## Screening crystals of three elements by Young's modulus

Among 12 crystals of three elements, the search looks for a Young's modulus of 88.80 GPa, within 8.00 GPa. Each candidate receives its own calculation with PET-OMat-S in UPET.

For each candidate, the mean nearest-neighbour distance is already known from earlier calculations:

\begin{tabular}{lrr}
\hline
candidate & structure & mean nearest-neighbour distance (Å) \\
\hline
WSeO2 & P4/mmm & 2.0732 \\
FeCo2Si & Heusler & 2.4328 \\
Ti3GeO8 & C2 & 1.7896 \\
KCo2Hg9 & P6/mmm & 2.8524 \\
BaPd2Sb2 & P4/mmm & 2.9114 \\
Al5Co2Pt3 & C2/m & 2.5265 \\
TiAl6W & C2/m & 2.6950 \\
NaAgCl2 & R-3m & 2.8199 \\
Fe2Ni5Pt & Pmmm & 2.5119 \\
Mg2PtSn & P6\_3/mmc & 2.7240 \\
Ta5VC6 & C2/m & 2.2027 \\
Fe2CoPt & Pmm2 & 2.5846 \\
\hline
\end{tabular}

For crystals of three elements, earlier results link a larger mean nearest-neighbour distance to a lower Young's modulus in most cases. The choice of the next candidate follows this trend.

Starting with NaAgCl2, the search obtains 23.33 GPa.

The result falls short of the target. The search moves to a smaller mean nearest-neighbour distance and takes Fe2CoPt (2.5846 Å), which gives 177.13 GPa.

The last two results, joined by a straight line, point to a mean nearest-neighbour distance of about 2.7197 Å. Mg2PtSn (2.7240 Å) lies nearest and gives 90.42 GPa.

This crystal is the one the search looks for, so the search stops here.